# Locating a crystal with a specified band gap among crystals of three elements

Which of the 16 crystals of three elements has a band gap of 3.28 eV, to within 0.10 eV? The band gap is calculated for one candidate at a time with PBE in SIESTA. Earlier calculations give the following values of formation energy for the candidates.

```
candidate,structure,formation energy (eV/atom)
KInPd,half-Heusler,-0.03
Li3PSe4,I-42m,-0.79
IrWO4,P-42_1m,-1.35
NbCoPb,half-Heusler,0.12
CrMoC,P3m1,-0.07
K2SeO,P-6m2,-0.99
NaCu3O2,R-3m,-0.60
CdCuS2,R3m,-0.32
Zr2SnN4,Imma,-1.03
Cd2SeS,P-4m2,-0.65
YAlO3,Cm,-3.12
SrZrO3,Pnma,-3.42
Pt4SiGe3,I4mm,-0.38
InBSb2,R3m,0.41
GaHO2,Pmn2_1,-1.54
Al5PtW2,P4/mmm,-0.15
```

Among crystals of three elements, a higher formation energy has mostly gone with a smaller band gap in earlier results. The search uses this to decide which candidate to try.

The first candidate is KInPd, with a calculated band gap of 0.00 eV. The last result is short of the target, so the search moves to YAlO3, which has a lower formation energy (-3.12 eV/atom). It returns 3.32 eV. With this result inside the tolerance, the crystal sought has been found.